The question is at which share of Te replaced by Se the mean nearest-neighbour distance of MgZnCd2Te4 (I-4) reaches 2.54 Å, within 0.01 Å. We answer it with PBEsol calculations in VASP. Keep in mind that the calculations are available at 0, 25, 50, 75 and 100 % and at no other settings.

We start at 0 %. This gives 2.70 Å. Starting from an extreme setting, the first result was too high. Settings on that side are exhausted by definition, so we move inward to 25 %. The result there is 2.59 Å.

The direction was right, but the step was too short. The next run, further on at 75 %, gives 2.54 Å. This falls inside the tolerance, so no further runs are needed. In total the search took three runs.